## Finding the thickness of a film with (11-20) faces at which CoCu (WC type) reaches a given surface energy

We want to find the thickness of a film with (11-20) faces that brings the surface energy of CoCu (WC type) to 2.013 J/m², with a tolerance of 0.006 J/m², using SevenNet-0 calculations in SevenNet. We are restricted to the settings 3.7, 4.9, 6.1 and 7.4 Å, and no other runs can be performed.

The first run, at 7.4 Å, gives 1.883 J/m². The value from the first run, made at an extreme setting, is too low. Because no setting lies further out on that side, the search must turn toward the others, and the next run, with 4.9 Å, gives 1.990 J/m². Since the last step helped but fell short, we go on to 3.7 Å, which gives 2.010 J/m². The result is within the tolerance of the target, so we stop here, having made three runs.

All of the runs described above appear in the following table, kept in their original order.

| thickness (Å) | surface energy (J/m²) |
|---|---|
| 7.4 | 1.883 |
| 4.9 | 1.990 |
| 3.7 | 2.010 |